Question: which of 12 crystals that contain tin has a band gap of 0.34 eV, within 0.03 eV? The band gap is calculated with optB88-vdW in CP2K, one candidate at a time. Before these calculations, the crystal structures had been relaxed with PBE+D3(BJ).

Known mean atomic mass of the candidates:

```json
[
  {"candidate": "ZrHfSnS6", "structure": "P3m1", "mean atomic mass (u)": 65},
  {"candidate": "ZrHfSnSe6", "structure": "P3m1", "mean atomic mass (u)": 96},
  {"candidate": "HfSnSe2S2", "structure": "Pm", "mean atomic mass (u)": 87},
  {"candidate": "Sn4Se3S5", "structure": "Cm", "mean atomic mass (u)": 73},
  {"candidate": "Sn3TeSe5", "structure": "P3m1", "mean atomic mass (u)": 98},
  {"candidate": "Sn2SeS3", "structure": "P3m1", "mean atomic mass (u)": 69},
  {"candidate": "Sn5Se3S7", "structure": "Cm", "mean atomic mass (u)": 70},
  {"candidate": "ZrHfSnTe6", "structure": "P3m1", "mean atomic mass (u)": 128},
  {"candidate": "PtSnS4", "structure": "P3m1", "mean atomic mass (u)": 74},
  {"candidate": "PtSnSe2S2", "structure": "P3m1", "mean atomic mass (u)": 89},
  {"candidate": "ZrSnTeSeS2", "structure": "P3m1", "mean atomic mass (u)": 80},
  {"candidate": "NbSnSeS3", "structure": "P3m1", "mean atomic mass (u)": 64}
]
```

Among crystals that contain tin, those whose mean atomic mass is higher have mostly shown a smaller band gap in earlier results. The search uses this as a guide.

First candidate: PtSnSe2S2, with a band gap of 0.22 eV.

The result is too low. Next comes HfSnSe2S2, whose mean atomic mass is lower (87 u). It gives 0.00 eV.

HfSnSe2S2 breaks the rule of thumb and moves away from the target. Since mean atomic mass is not all that counts, the search goes on. Since the result falls short of the target, the next candidate is chosen with a lower mean atomic mass. This is Sn2SeS3, with a mean atomic mass of 69 u, and its calculation yields 0.57 eV.

A straight line through the last two results puts the target at a mean atomic mass of about 76 u. Of those left, PtSnS4 comes nearest (74 u) and gives 0.36 eV.

That matches the target of 0.34 eV, so this is the crystal sought, found after four runs.